This workflow searches 11 crystals of space group Fm-3m for one whose formation energy equals -1.12 eV/atom to within 0.08 eV/atom, calculating candidates one after another with LDA in SIESTA. The following table lists the known mean atomic mass of each candidate.

| candidate | mean atomic mass (u) |
|---|---|
| TiSnBr6 | 81 |
| Ba2NaBrO6 | 47 |
| K2TaNbO6 | 45 |
| Cu6AuPt | 97 |
| TiSnCl6 | 47 |
| KBa2BrO6 | 49 |
| TiSnF6 | 35 |
| Sr2TaInO6 | 57 |
| Ba2TaAlO6 | 58 |
| Ba2MgWSe6 | 96 |
| Cs2NbSbO6 | 58 |

For crystals of space group Fm-3m, a higher mean atomic mass has mostly been found together with a higher formation energy in earlier results. The search uses this to decide which candidate to calculate next.

1. Starting the search, Cs2NbSbO6 is calculated first and gives -2.24 eV/atom.
2. The result falls short of the target, so the search moves to TiSnBr6, whose mean atomic mass of 81 u is higher. It gives -1.24 eV/atom.
3. Since the result lies below the target, a crystal with a higher mean atomic mass is taken next: Ba2MgWSe6, at 96 u, which gives -1.13 eV/atom.

With this value the crystal meets the requirement, and no further candidates need to be calculated.